Finding the biaxial strain in the (001) plane that gives Cs2ZrI6 (Fm-3m) a set volume per atom

Target: a volume per atom of 43.1 Å³ for Cs2ZrI6 (Fm-3m), within 0.1 Å³. Calculations with PBEsol in Quantum ESPRESSO 7.5 search over biaxial strain in the (001) plane. Available settings for runs: -1.6, -0.8, 0, +0.8 and +1.6 %, and none in between.

At 0 %, the result is 42.5 Å³.

It is known that stretching a crystal usually gives it more volume. With the current value too low, the next setting is +1.6 %, giving 43.1 Å³. The result lies within tolerance, and the search is complete after two runs.